Using GFN1-xTB in tblite, we looked for the share of As replaced by P at which the volume per atom of GaAs (zinc blende) equals 23.18 Å³ to within 0.06 Å³. Because runs can only be done at 0, 25, 50 and 75 %, the question has to be settled at one of these settings.

At 0 %, the first calculation yields 24.10 Å³.

Since the extreme setting we began with gave a value that was too high, the search could only proceed in one direction. Running 50 % next gave 23.18 Å³.

The result is within the tolerance, which completes the search after two runs.